Target: a minimum optical phonon frequency of 26.9 cm⁻¹, within 0.9 cm⁻¹, for one of 8 crystals of space group P-3c1. Calculations are done one at a time with MACE-MPA-0 in MACE 0.3.16. Earlier calculations give the bulk modulus of each candidate:

| candidate | bulk modulus (GPa) |
|---|---|
| Mg4Ta2Se9 | 50 |
| Mg4Ta2S9 | 66 |
| Sc2CdSi2O8 | 84 |
| CaGa2Si2O8 | 90 |
| CaSc2Si2O8 | 78 |
| BaSc2Si2O8 | 66 |
| MgSc2Si2O8 | 96 |
| CaIn2Si2O8 | 83 |

Among crystals of space group P-3c1, a higher bulk modulus mostly goes with a higher minimum optical phonon frequency, according to earlier results. The choice follows this.

For CaGa2Si2O8, taken first, the minimum optical phonon frequency is 58.7 cm⁻¹. The result is above target. Next comes Mg4Ta2Se9, whose bulk modulus is lower at 50 GPa, and it gives 27.2 cm⁻¹. This is the crystal that was looked for, so the search stops here.